My goal was to find, among 9 films that contain gallium, one whose ionisation energy comes to 8.39 eV within 0.04 eV. I ran HSE06@PBE calculations in GPAW for one candidate at a time. All structures had been relaxed with PBEsol first, and I used them as they were.

Earlier calculations give the band gap for each candidate, as follows:

```
candidate       crystal structure    film  band gap (eV)
GaInS2(100)                Pmn2_1   7.5 Å          2.141
Ga4SbAsP2(010)                 Cm   6.0 Å          0.721
Al2GaP3(100)                 Imm2   3.9 Å          2.990
Ga2O3(100)                   C2/m   6.0 Å          3.967
Al3Ga2Sb5(100)                 C2  19.4 Å          0.918
GaN(110)              zinc blende   4.9 Å          2.422
AlGaIn3P5(010)                 Cm   8.1 Å          1.948
GaAgSeS(010)                   Cc  12.3 Å          2.335
Al2Ga3As5(010)                 Cm   4.0 Å          2.364
```

From what we already know about films that contain gallium, a higher ionisation energy usually comes with a larger band gap. That guided the next pick.

The first crystal I calculated was GaN(110), which gave 6.46 eV. Too low. Next I took Ga2O3(100), whose band gap is larger (3.967 eV), and got 8.40 eV. That makes this the crystal I was after, matching 8.39 eV closely enough.